**Finding the right strain along [100] under uniaxial stress for the transverse strain of Ba2ZrTiO6 (P4/mmm)**

In this part we want to find the strain along [100] under uniaxial stress at which the transverse strain of Ba2ZrTiO6 (P4/mmm) reaches 0.530 %, within 0.050 %. To answer this we ran calculations with PET-OMAD-S in UPET. Only the settings -2, -1, +1 and +2 % were possible for the runs.

We started at +1 % and got -0.235 %. Our current value is too low. From physics we expect that a crystal that is stretched in one direction usually shrinks across it. Following that, we chose -2 %, and it gave 0.502 %. This meets the target of 0.530 % within the tolerance, which ends the search.